# Search over pressure for the target density of TiVSi2 (Cmmm)

For TiVSi2 (Cmmm), the pressure is varied until the density equals 4.890 g/cm³ within 0.020 g/cm³. Each run is a PBE calculation in Quantum ESPRESSO. The set of permitted settings is 0, 4, 8 and 12 GPa. Runs outside this set are not possible.

The search starts at 12 GPa, which gives 5.003 g/cm³. Value so far: too high. Known behaviour: pressure raises the density. Next setting: 4 GPa, result 4.782 g/cm³. A straight line through the last two runs reaches the target at about 7.9 GPa. The nearest available setting is 8 GPa, which gives 4.896 g/cm³. This is within tolerance of the target, and the search ends.